The aim is to find which of 8 crystals of space group I-42m has a volume per atom of 27.5 Å³, within 0.5 Å³. The volume per atom is calculated with PBE in VASP 6.6.1, one candidate at a time.

Each candidate's mean atomic mass is known beforehand and appears in the following table.

```
candidate,mean atomic mass (u)
Al3InSb4,85.35
Cd3HgS4,83.26
In3BAs4,81.87
AlB3As4,44.89
PtWSe4,115.80
Be3CdS4,33.46
Be3CdTe4,81.23
Be3CdSe4,56.92
```

Among crystals of space group I-42m, a higher mean atomic mass has mostly gone with a larger volume per atom in earlier results, and the search makes use of this.

The first calculation is made for AlB3As4 and yields 16.2 Å³. The result lies below the target, so the search turns to Al3InSb4, whose mean atomic mass of 85.35 u is higher. Its calculated value is 31.6 Å³. A straight line fitted to the previous two results reaches the target at a mean atomic mass of about 74.58 u. Of those not yet calculated, Be3CdTe4 (81.23 u) comes nearest and yields 25.7 Å³. This is too low, so the next candidate should have a higher mean atomic mass: Cd3HgS4, with 83.26 u. It gives 26.1 Å³. The search ended without a match. Judging from the results so far and the rule that guided the search, the sought crystal should have a mean atomic mass between 83.26 u and 85.35 u, but none of the untried candidates falls in that range. The closest result, 26.1 Å³, belonged to Cd3HgS4.